Finding the biaxial strain in the (0001) plane that gives CoNiCu2 (P3m1) a chosen mean nearest-neighbour distance

For CoNiCu2 (P3m1), which biaxial strain in the (0001) plane gives a mean nearest-neighbour distance of 2.4575 Å, within 0.0050 Å? We answer this with calculations in LAMMPS, using EAM. Only the settings -3, -2, -1 and 0 % are available for calculation.

The first run, at 0 %, gives 2.5111 Å. The value so far is too high. Since stretching a crystal usually moves its atoms apart, the next setting to try is −2 %, which gives 2.4686 Å. The last step went the right way but not far enough, so the next run is at −3 %, further on. It gives 2.4434 Å. The search ends without a setting that fits. Between −3 % and −2 %, which sit next to each other among the available settings, the results bracket 2.4575 Å but both miss the tolerance. The nearer one is −2 %, giving 2.4686 Å, and a straight-line estimate places the target at about −2.4 %.